Crystals of space group Cmmm that contain nickel selected by their maximum atomic spin moment

Among 10 crystals of space group Cmmm that contain nickel, we search for one whose maximum atomic spin moment equals 2.60 μB to within 0.06 μB. Each candidate is calculated in turn with LDA in SIESTA. Structural relaxation had been carried out beforehand with PBE, and these structures were used without change.

As a starting point, the following table gives the density of states near the Fermi level of each candidate, taken from earlier calculations.

```
candidate	DOS within 0.2 eV of the Fermi level (states/eV per atom)
FeCoNi2	0.9
Fe2NiPt	0.7
CoNi2Ru	1.5
Fe3Ni2Pt	0.6
Fe4Co3Ni	1.1
CoNiCu2	1.3
CoNi2Pd	1.5
Co2NiPt	1.2
Mn3CoNi4	1.1
Mn3FeNi4	0.9
```

For crystals of space group Cmmm that contain nickel, earlier results indicate that the maximum atomic spin moment is mostly smaller where the density of states near the Fermi level is higher. This relation helps in choosing which candidate to try.

Starting with Fe2NiPt, we obtain a maximum atomic spin moment of 2.70 μB. This is too high, so a crystal with a higher density of states near the Fermi level is chosen next: FeCoNi2, with a density of states near the Fermi level of 0.9 states/eV per atom. It gives 2.62 μB. The search thus ends with this crystal, which matches the target of 2.60 μB within the tolerance. In total it took two runs.